We searched for the biaxial strain in the (0001) plane that brings the strain normal to the plane of MgZnGe2O6 (R3) to 0.60 % within 0.10 %, calculating each setting with MACE-MPA-0 in MACE. The available runs are restricted to -2, -1, +1 and +2 %, and intermediate settings were not computed.

We started at +2 %, which gives -1.16 %. The value so far is too low, and since a crystal that is stretched in a plane usually gets thinner across it, the next run moved to -1 %, which gave 0.62 %.

The target, 0.60 %, is thus reached within the tolerance after two runs, and the search ends. Between the runs, an interpolation places the exact value of 0.60 % at roughly -0.97 %.